# Lattice parameter a of SnSiO4 (R-3m) as a function of pressure

At which pressure does SnSiO4 (R-3m) reach a lattice parameter a of 5.711 Å, within 0.006 Å? Runs with SevenNet-0 in SevenNet 0.13.0 answer this. Only 0, 2, 4 and 8 GPa are open for calculation.

At 0 GPa the result is 5.783 Å. As pressure usually shortens the lattice parameters, a value that is too high calls for a step toward 4 GPa. That run gives 5.715 Å. That meets the target of 5.711 Å within tolerance. Search closed after two runs.